### Searching among crystals that contain oxygen for a crystal with a chosen density

Among 10 crystals that contain oxygen, one with a density of 3.76 g/cm³ within 0.10 g/cm³ is sought. The calculations use PBE+U in SIESTA, one candidate at a time.

Each candidate comes with a known mean atomic mass, listed here.

```
candidate,mean atomic mass (u)
MgTiO3 (R-3),24
Ba2ZrTiO6 (P4/mmm),51
MnCO3 (R-3c),23
SnSiO4 (F-43m),35
TaVO4 (P-4m2),49
CaZrO3 (Imma),36
Li2TaNbO6 (R-3),38
TaSbO5 (C2/m),55
CrWMo2O12 (P1),39
Ti2SnPbO6 (Fm-3m),52
```

Guiding the choice is a rule from earlier results for crystals that contain oxygen: a higher mean atomic mass mostly comes with a higher density. For the first candidate, Li2TaNbO6, the density comes out at 5.84 g/cm³. Since the result is too high, MgTiO3 is chosen next for its lower mean atomic mass of 24 u, and it gives 3.71 g/cm³. Here the result is within the tolerance around the target 3.76 g/cm³, so this is the crystal sought.